At which strain along [110] under uniaxial stress does the minimum direct gap of PbTiO3 (P4mm) attain 4.364 eV, within a tolerance of 0.007 eV? This question is addressed by G0W0@LDA calculations in ABINIT. Prior to these calculations, all structures had been relaxed using PBE. Runs could be performed exclusively at -0.75, 0, +0.75 and +1.5 %, and no intermediate settings were considered.

The search starts at +1.5 % and returns 4.467 eV. A result that is too high at the outermost setting leaves only one direction open. The subsequent run therefore used 0 %, for which the value was 4.362 eV. With this result inside the tolerance, the search is complete after two runs in total. Between the runs, a value of exactly 4.364 eV is expected near +0.029 %.